### Identification of a crystal with a prescribed mean nearest-neighbour distance among crystals with the rock-salt structure

To identify which of 13 crystals with the rock-salt structure reaches a mean nearest-neighbour distance of 2.329 Å within 0.050 Å, the mean nearest-neighbour distance is calculated candidate by candidate with PBE+SOC as implemented in the unnamed code.

The mean atomic mass is already known for each candidate and is listed in the following table.

| candidate | mean atomic mass (u) |
|---|---|
| TlBr | 142.14 |
| YbTe | 150.32 |
| TaC | 96.48 |
| TlCl | 119.91 |
| YbO | 94.52 |
| MoN | 54.98 |
| YbS | 102.56 |
| ScN | 29.48 |
| NbN | 53.46 |
| HfC | 95.25 |
| YbSe | 126.01 |
| TlI | 165.64 |
| TiC | 29.94 |

Earlier results indicate that, within crystals with the rock-salt structure, the mean nearest-neighbour distance mostly rises with the mean atomic mass: those with a higher mean atomic mass have a larger mean nearest-neighbour distance. The search was directed on this basis. The first candidate is NbN, for which a mean nearest-neighbour distance of 2.211 Å is obtained. This result is too low, so a crystal with a higher mean atomic mass is taken next: MoN, with a mean atomic mass of 54.98 u. It gives 2.168 Å. Contrary to expectation, the calculation of MoN moves the result away from the target. The mean atomic mass is thus not all that counts, and the search is continued. To raise the result, a crystal with a higher mean atomic mass is selected: HfC (95.25 u). Its calculation yields 2.323 Å. The target of 2.329 Å is reached within the tolerance, and the search was completed after three runs with this crystal.